Which share of Ta replaced by V gives TaN (WC type) a lattice parameter c of 2.9104 Å, within 0.0100 Å? Runs with LAK in VASP settle it. The available settings are 0, 33.3, 66.7 and 100 %, and no others can be run.

The search starts at 100 %, with a result of 2.6631 Å. Starting at the extreme setting left a value that is too low. Every remaining setting lies on one side. The next run uses 66.7 % and gives 2.7511 Å. A straight line through the last two runs reaches the target at about 6 %. The nearest available setting is 0 %, which gives 2.9168 Å. This is within the tolerance of the target, so the search ends.